Suppose we need the minimum direct gap of PtS (P4_2/mmc) to be 1.41 eV, to within 0.01 eV. At which biaxial strain in the (001) plane does that happen? Calculations with G0W0@PBE in VASP can tell us. One detail to keep in mind is that the crystal structures were relaxed with PBEsol before these calculations were made. In this tutorial, the only settings we can run are -0.75, 0, +0.75 and +1.5 %.

Our first try is at 0 %, and it gives 1.35 eV.

That is too low. With only one run, we do not yet know which way to go, so a second run is made at -0.75 %. It gives 1.29 eV.

Next, we draw a straight line through the last two points. It meets the target near +0.75 %, so we run at +0.75 %, the closest setting, and get 1.41 eV.

We are now within the tolerance, which ends the search after three runs.

For reference, here are all the runs from this walkthrough, listed in the order they were carried out.

```
strain (%)  minimum direct gap (eV)
0                              1.35
-0.75                          1.29
0.75                           1.41
```